Among 12 crystals of space group P3m1, the question is which has a Fermi velocity of 5.6 ×10⁵ m/s, within 0.2 ×10⁵ m/s. To answer it, candidates are calculated in turn with r2SCAN in VASP. The crystal structures were relaxed beforehand with PBE, a different method from the one used for the values here.

The mean atomic mass of each candidate is already known and is listed in the table below.

<table>
<tr><th>candidate</th><th>mean atomic mass (u)</th></tr>
<tr><td>TaWMo</td><td>153.58</td></tr>
<tr><td>Ni2BrN</td><td>52.82</td></tr>
<tr><td>CoCu</td><td>61.24</td></tr>
<tr><td>ZnInNiSn</td><td>89.40</td></tr>
<tr><td>FeCoNi</td><td>57.82</td></tr>
<tr><td>InCoCu</td><td>79.10</td></tr>
<tr><td>NbMoCN</td><td>53.72</td></tr>
<tr><td>VInSnC</td><td>74.12</td></tr>
<tr><td>SiSnPbC</td><td>91.50</td></tr>
<tr><td>TiCrN2</td><td>31.97</td></tr>
<tr><td>FeNiPt</td><td>103.21</td></tr>
<tr><td>ZnInNiP</td><td>67.47</td></tr>
</table>

To choose among the candidates, we use what earlier results for crystals of space group P3m1 show: a higher mean atomic mass mostly comes with a higher Fermi velocity. For ZnInNiP, the first candidate, the calculated Fermi velocity is 7.6 ×10⁵ m/s. That is too high, so the next candidate has a lower mean atomic mass: TiCrN2, with 31.97 u. It gives 3.6 ×10⁵ m/s. The last two points, on a straight line, reach the target at a mean atomic mass near 49.72 u. The nearest candidate still untried is Ni2BrN (52.82 u), which gives 2.3 ×10⁵ m/s. This is a step in the wrong direction. For Ni2BrN the mean atomic mass did not predict the result well, which shows that other factors matter too. The search goes on. Since the result lies below the target, we turn to a crystal with a higher mean atomic mass. This is CoCu, at 61.24 u, and it gives 5.7 ×10⁵ m/s. This is close enough to 5.6 ×10⁵ m/s, so this crystal is the answer to the search.